To find at which biaxial strain in the (001) plane the volume per atom of SiO2 (Ima2) comes to 18.37 Å³, within 0.05 Å³, we ran calculations with PBEsol in GPAW. Calculations can be run only at the following settings: 0, +0.5, +1 and +1.5 %.

The search begins at 0 %. The result is 18.10 Å³. The value so far is too low. Since stretching a crystal usually gives it more volume, the next run moves to +0.5 %, which gives 18.29 Å³. The last step went the right way but not far enough, so the next run is at +1.5 %, further on. It gives 18.73 Å³. The results at +0.5 % and +1.5 % bracket the target. A run at +1 %, between them, gives 18.52 Å³. The search ends without a setting inside the tolerance. Settings +0.5 % and +1 % are neighbours, and their results bracket 18.37 Å³ without either falling within range. Of the two, +0.5 % comes closest with 18.29 Å³. Interpolating linearly between them puts the target at about +0.67 %.